### Crystals that contain aluminium screened for a target effective electron mass

The aim is to identify, among 13 crystals that contain aluminium, one whose effective electron mass equals 2.001 mₑ within 0.040 mₑ. Each candidate is calculated separately in CP2K using PBEsol. The following table lists the minimum direct gap of the candidates, taken from previous calculations.

```
candidate   structure  minimum direct gap (eV)
AlIn3N4         P-43m                      0.5
ScAl2InO6       P-3m1                      3.1
YAl2GaO6           R3                      3.9
ZnAlInO4          R3m                      1.7
AlCd2AgSe4      I-42m                      0.6
GaAlP2            R3m                      1.7
LaYAl2O6          R32                      4.6
YAlN2            P3m1                      2.4
Al2GaBN4        I-42m                      3.0
LaAlO3           Imma                      3.6
AlSbAs2        Pmn2_1                      0.7
Sc3Al2N5         C2/m                      1.4
Ca2TaAlO6        I4/m                      4.1
```

The search is guided by earlier results for crystals that contain aluminium: in these, a larger minimum direct gap is mostly accompanied by a larger effective electron mass.

The search begins with AlSbAs2, for which the calculated effective electron mass is 0.147 mₑ.

Too low. The search turns to LaYAl2O6, whose minimum direct gap of 4.6 eV is larger, and finds 2.008 mₑ.

The deviation from the target is within the tolerance, which identifies this crystal as the one sought.